## Finding the biaxial strain in the (111) plane that gives BaSnO3 (cubic perovskite) a chosen volume per atom

We want to find the biaxial strain in the (111) plane at which BaSnO3 (cubic perovskite) has a volume per atom of 13.87 Å³, give or take 0.04 Å³. To do so, we run calculations with PET-OMAD-S in UPET 0.3.1. The calculations can only be carried out at a fixed set of settings, namely -2, -1, 0, +1 and +2 %.

Starting at 0 %, the calculation returns 14.05 Å³. The value so far is too high. Since stretching a crystal usually gives it more volume, the next setting to try is -2 %, on the side this points to. It gives 13.67 Å³. Following a straight line through the latest two runs leads to roughly -0.9 %. At -1 %, the closest setting, the value is 13.86 Å³. That result lies within the tolerance, and the search ends here, after three runs.